### The Debye temperature of crystals that contain nitrogen compared with a target value

Which of 13 crystals that contain nitrogen has a Debye temperature of 400.15 K, within 10.00 K? The Debye temperature is calculated for one candidate at a time, with MACE-MPA-0 in MACE.

For each candidate, the volume per atom had already been calculated. These values are collected in the table below.

| candidate | volume per atom (Å³) |
|---|---|
| Ti5CN4 (I4/m) | 9.59 |
| YGaIn2N4 (Pm) | 15.48 |
| ZrMoN2 (P-3m1) | 11.40 |
| Al2Ga4As5N (P3m1) | 21.60 |
| ZrSi3Ge2N8 (Pm) | 12.26 |
| TaNb2VC2N2 (Pm) | 10.76 |
| Sc5In2N7 (R-3m) | 11.93 |
| HfW5CN5 (P3m1) | 10.40 |
| Hf2Ti2AlN5 (Imm2) | 10.39 |
| AlGa4N5 (C2/m) | 9.45 |
| TaMo2N3 (P-62m) | 10.30 |
| TaNbCN (P4/mmm) | 11.07 |
| ScInN2 (Pmm2) | 12.21 |

Among crystals that contain nitrogen, a larger volume per atom has mostly been found together with a lower Debye temperature in earlier results, and the selection was guided accordingly.

TaNb2VC2N2 is calculated first. A Debye temperature of 528.45 K is obtained. The last value lies above the target. Moving to a larger volume per atom, ZrSi3Ge2N8 (12.26 Å³) is calculated, and 452.89 K is obtained. Since the value is too high, a candidate with a larger volume per atom is chosen. YGaIn2N4 (15.48 Å³) gives 335.93 K. The search is concluded without a match. From the results obtained and the rule used to guide the search, the wanted crystal is expected to have a volume per atom between 12.26 Å³ and 15.48 Å³, but none of the untried candidates falls within this interval. The closest value found was that of ZrSi3Ge2N8, 452.89 K.